Using r2SCAN in the unnamed code, candidates from 13 crystals that contain indium are calculated one after another to find an effective hole mass of 0.74 mₑ, within 0.03 mₑ.

Each candidate's minimum direct gap, known from earlier calculations, appears in the following table.

| candidate | structure | minimum direct gap (eV) |
|---|---|---|
| Mg3In2O5F2 | I4/mmm | 2.04 |
| Al2Ga2InSb5 | R3m | 0.40 |
| Al5InP6 | Pmm2 | 1.72 |
| InP | wurtzite | 1.10 |
| GaIn3N4 | Cm | 0.33 |
| AlIn4As2P3 | R3m | 0.83 |
| Hf2InPt2Sb | I-42d | 1.01 |
| AlIn3Sb3As | R3m | 0.40 |
| Zn2AlInO5 | P6_3/mmc | 2.15 |
| In3AsP2 | I-4m2 | 0.68 |
| CsInS2 | I4/mcm | 2.66 |
| Sc5InN6 | P2/m | 0.91 |
| Y2Al2InN5 | R3m | 1.68 |

Among crystals that contain indium, a larger minimum direct gap has mostly gone with a larger effective hole mass in earlier results. The choice of candidates follows this trend.

Starting with Y2Al2InN5, the calculation gives 0.68 mₑ. With the result too low, Al5InP6 is chosen for its larger minimum direct gap of 1.72 eV. It yields 0.46 mₑ. This does not follow the rule of thumb: Al5InP6 lies further from the target than before, so more than the minimum direct gap is involved. The search continues. With the result too low, Zn2AlInO5 is chosen for its larger minimum direct gap of 2.15 eV. It yields 1.31 mₑ. According to a straight line through the last two points, a minimum direct gap of about 1.86 eV should meet the target. The closest remaining choice, Mg3In2O5F2 at 2.04 eV, gives 0.76 mₑ. Thus the crystal being looked for is found after four runs.